For AlAs (zinc blende), we look for the strain along [111] under uniaxial stress that gives a Poisson's ratio of 0.2574 within 0.0005, using PBEsol calculations in Quantum ESPRESSO 7.5. The setup permits runs at 0, +0.75, +1.5 and +2.25 %. No intermediate or further settings enter the calculation.

The first run, at 0 %, gives 0.2685. The value from the first run is too high. That run used an extreme setting, so the search moves to the one side left open and tries +1.5 %. The result is 0.2614.

From a linear estimate through the last two points, the target lies at about +2.35 %. At the nearest setting, +2.25 %, we find 0.2576. The result meets the target of 0.2574 within the tolerance, so the search stops here.